# Dependence of the mean nearest-neighbour distance of W2SnSe2S4 (single layer) on share of S replaced by Te

At which share of S replaced by Te does the mean nearest-neighbour distance of W2SnSe2S4 (single layer) come to 2.4912 Å, within a tolerance of 0.0100 Å? This is established through calculations with PBEsol using VASP. For this purpose, computations are limited to the values 0, 25, 50, 75 and 100 %.

The starting point is 0 %, which gives 2.4527 Å. A result below the target at the outermost setting leaves only one direction open for the search. The calculation proceeds to 25 %, which gives 2.4845 Å. The result is therefore close enough to the target of 2.4912 Å, and the search ends after two runs.